Which strain along [0001] under uniaxial stress gives ZrPtS4 (P3m1) the effective hole mass we want?

At which strain along [0001] under uniaxial stress does the effective hole mass of ZrPtS4 (P3m1) reach 0.92 mₑ, within 0.02 mₑ? We answer this with GLLB-SC calculations in GPAW. The crystal structures had been relaxed with PBE+D3(BJ) before these calculations. You can only run the calculation at the following settings: -0.8, 0, +0.8 and +1.6 %.

We start at 0 % and get 0.98 mₑ. The value lies above the target, and one run alone does not show the direction. So we also calculate at +1.6 % and get 1.39 mₑ.

That moved away from the target. We therefore turn around and try -0.8 %, which gives 0.92 mₑ. This is within the tolerance, so the search ends here.